Using PBE in CP2K, we look for the pressure at which Sr2ZnMoO6 (Fm-3m) has a band gap of 2.063 eV, give or take 0.007 eV. The settings we can compute are limited to 0, 2.5, 5 and 7.5 GPa.

At 5 GPa, the first run gives 2.041 eV. We are below the target but do not yet know which way to go, so we also run at 2.5 GPa. That gives 2.077 eV. No available setting meets the target. The neighbouring settings 2.5 GPa and 5 GPa bracket 2.063 eV, yet both miss the tolerance. Of the two, 2.5 GPa comes closest at 2.077 eV, and linear interpolation puts the target at about 3.5 GPa.